### Searching crystals that contain cobalt for a target formation energy

The aim is to find, among 9 crystals that contain cobalt, a crystal with a formation energy of 0.40 eV/atom, accepted within 0.02 eV/atom. Each candidate is calculated separately with revPBE, using Quantum ESPRESSO. For each candidate, the volume per atom is already known from previous calculations and is listed below.

| candidate | structure | volume per atom (Å³) |
|---|---|---|
| CoRu2W | P-6m2 | 14.0 |
| Co2PI | P-6m2 | 16.3 |
| Co2Ru4WMo | P-6m2 | 13.9 |
| CoSi | P2_13 | 11.0 |
| CoSi | zinc blende | 16.6 |
| CoSi | rock salt | 12.8 |
| CoRu2Mo | P-6m2 | 13.8 |
| CoSi | P6_3/mmc | 15.1 |
| CoSi | CsCl type | 10.9 |

Among crystals that contain cobalt, a larger volume per atom has mostly gone with a higher formation energy in earlier results. This trend guides the choice of candidates.

The search begins with CoSi (CsCl type), which gives -0.33 eV/atom.

The result is below the target. The search therefore moves to a crystal with a larger volume per atom, Co2PI (16.3 Å³), which gives 0.15 eV/atom.

To bring the value up, the next candidate should have a larger volume per atom. The choice is CoSi (zinc blende), at 16.6 Å³, which gives 0.41 eV/atom.

The search is complete after three runs, because this crystal matches the target within the tolerance.